The target is a band gap of 4.06 eV, with a tolerance of 0.04 eV, among 10 crystals of space group P3m1. Each candidate is calculated in turn with HSE06 in PySCF 2.15.1. The geometries come from an earlier relaxation with r2SCAN.

The following table lists the known mean atomic mass of each candidate.

| candidate | mean atomic mass (u) |
|---|---|
| Cd2HgTe3 | 134.7 |
| BaTiTe3 | 113.6 |
| GaAlN2 | 31.2 |
| Hg3TeSe2 | 147.9 |
| AlInSbP | 73.6 |
| In3BN4 | 51.4 |
| ZnHgTeSe | 118.1 |
| Cd2Hg2SeS3 | 100.1 |
| Cd2HgSe3 | 110.4 |
| Cd2HgS3 | 86.9 |

Among crystals of space group P3m1, a higher mean atomic mass has mostly gone with a smaller band gap in earlier results, and the search uses this as a guide.

The search begins with Hg3TeSe2, which gives 0.00 eV. That is too low, so a crystal with a lower mean atomic mass comes next: GaAlN2, with 31.2 u. It gives 4.08 eV. Here the search is complete. This is the crystal that matches 4.06 eV.